# Searching crystals that contain lithium for a target band gap

This search covers 12 crystals that contain lithium. The goal is a band gap of 1.86 eV, within 0.10 eV. Each candidate is calculated in turn with PBEsol in ABINIT 10.8.3.

Each candidate has a known mean atomic mass. These values are listed here.

```
candidate      structure  mean atomic mass (u)
LiAg3             I4/mmm                  82.6
LiNO2               Imm2                  13.2
BaLi5             P6/mmm                  28.7
LiSbS2              P3m1                  48.2
NaLi3H8N4            I-4                   6.7
Li2TaVO6             R-3                  34.2
Rb2LiRhCl6         P-3m1                  49.3
LiAu            I4_1/amd                 102.0
Li4YVO6               C2                  22.0
Li2Pb       antifluorite                  73.7
Li3Sb              Fm-3m                  35.6
KLiTa2O6             R32                  50.4
```

For crystals that contain lithium, earlier data link mean atomic mass and band gap in opposite directions. A higher mean atomic mass mostly comes with a smaller band gap. The search follows this link.

First, LiAu is calculated. It gives 0.00 eV. The value falls short of the target. The search moves to a lower mean atomic mass. Rb2LiRhCl6 has 49.3 u and gives 1.64 eV. The linear estimate for the mean atomic mass is about 42.2 u. Of the remaining crystals, LiSbS2 is closest, at 48.2 u. The value is 0.44 eV. The result for LiSbS2 moved away from the target, against the rule of thumb. So the mean atomic mass is not all that counts. The search goes on. Since the value is too low, the next candidate should have a lower mean atomic mass. NaLi3H8N4 (6.7 u) is chosen and gives 2.61 eV. From a straight line through the last two results, the mean atomic mass should be about 21.0 u. Li4YVO6, with 22.0 u, is the nearest one left. It gives 1.92 eV. This crystal reaches 1.86 eV within the tolerance. The search stops here.